**NbS2 (R3m): the share of Nb replaced by Sb that gives the wanted lattice parameter a**

The aim is a lattice parameter a of 3.3318 Å for NbS2 (R3m), within 0.0070 Å. The share of Nb replaced by Sb required is searched for with rev-vdW-DF2 in CP2K. No settings other than 0, 8.33, 14.29 and 25 % were considered in the runs.

The first calculation, at 25 %, results in 3.4611 Å. A value that is too high was obtained in the first run, which used the extreme setting. Only one side is therefore left, and 14.29 % is run next, giving 3.3932 Å.

Linear estimation from the last two results gives about 4.6 %. At 8.33 %, the nearest setting available, 3.3613 Å is obtained. A linear estimate from the last two runs places the target at about 2.8 %, so the nearest available setting, 0 %, is used. It gives 3.3278 Å. This is within the tolerance, and the search is ended.